## Locating the biaxial strain in the (0001) plane at which Sc2GaInSe6 (R3) attains a required mean nearest-neighbour distance

We sought the biaxial strain in the (0001) plane at which the mean nearest-neighbour distance of Sc2GaInSe6 (R3) reaches 2.647 Å, within 0.001 Å, using r2SCAN calculations in VASP. Runs are available at 0, +1, +2 and +3 % and at no other settings.

A calculation at 0 % gives a value of 2.618 Å. Because stretching a crystal usually moves its atoms apart, a result that is too low points towards +2 %. The calculation at that setting gives 2.638 Å. From the last two runs, a linear estimate puts the target at approximately +2.9 %. At +3 %, the closest available setting, the value is 2.647 Å. As this falls within the tolerance, the search stops, having taken three runs in total.